Finding the strain along [010] under uniaxial stress at which HfTi7Si8 (Pm) reached a chosen mean nearest-neighbour distance

Using MACE-MPA-0 in MACE 0.3.16, we searched for the strain along [010] under uniaxial stress at which the mean nearest-neighbour distance of HfTi7Si8 (Pm) came to 2.4752 Å, within 0.0005 Å. The only settings at which runs could be carried out were -1, -0.5, 0, +0.5 and +1 %.

The first run, at 0 %, gave 2.4726 Å.

At this point the value was too low. From physics, stretching a crystal usually moves its atoms apart. Following this, +0.5 % was run next and gave 2.4752 Å. This met the target of 2.4752 Å within the tolerance, so the search was complete.